This experiment searches 11 crystals that contain gallium for a mean nearest-neighbour distance of 2.3693 Å, with a tolerance of 0.0200 Å. The mean nearest-neighbour distance of each candidate is obtained separately with r2SCAN+D4 in VASP. Known mean atomic mass of the candidates:

| candidate | structure | mean atomic mass (u) |
|---|---|---|
| GaTe | rock salt | 98.66 |
| GaIn3Se4 | P3m1 | 91.26 |
| Al2Ga3As5 | R3m | 63.77 |
| GaP | wurtzite | 50.35 |
| Ga2SbP | P3m1 | 73.05 |
| GaBSb2 | P-4m2 | 81.01 |
| GaB3N4 | Imm2 | 19.77 |
| AlGa3As3P | Amm2 | 61.49 |
| Ga2SbAs | P-4m2 | 84.03 |
| GaBP2 | P-4m2 | 35.62 |
| Ga2Se2S3 | C2/m | 56.22 |

The choice is guided by earlier results for crystals that contain gallium: in most of them, a higher mean atomic mass is accompanied by a larger mean nearest-neighbour distance. First to be calculated is GaP, with 2.3489 Å. Since the value lies below the target, Ga2Se2S3 is chosen for its higher mean atomic mass of 56.22 u. Its result is 2.3579 Å. This crystal is therefore the one sought, and no further candidates are examined.